**Finding the biaxial strain in the (001) plane that gives Ti5C2N3 (C2/m) a chosen volume per atom**

The goal here is to find the biaxial strain in the (001) plane at which Ti5C2N3 (C2/m) has a volume per atom of 9.579 Å³, within 0.008 Å³. We answer this with GFN1-xTB, using tblite. The set of allowed settings is limited to 0, +0.5, +1 and +1.5 %.

The search begins with a run at 0 %, which gives 9.470 Å³.

At this point the value is too low. It is known that stretching a crystal usually gives it more volume, so the search moves to +0.5 %. The result there is 9.525 Å³.

A straight line through the last two runs reaches the target at about +0.99 %. The nearest available setting is +1 %, which gives 9.581 Å³.

That is close enough to 9.579 Å³, and no further runs are needed.